For NaCl (rock salt) I look for the biaxial strain in the (110) plane that brings the minimum direct gap to 4.988 eV within 0.010 eV. The runs are PBEsol calculations done in VASP 6.6.1. Calculations can be done at 0, +0.75, +1.5 and +2.25 % and at no other settings.

Beginning with 0 %, I get 5.020 eV. The first run used a setting at one end of the available range, and its result was too high. Only the settings on one side of it are left, so I run +0.75 % next. It gives 4.960 eV. Since the settings 0 % and +0.75 % are adjacent and bracket 4.988 eV without either coming within the tolerance, no setting satisfies the target. I take +0.75 %, with 4.960 eV, as the closest result. Linear interpolation between the two suggests about +0.40 %.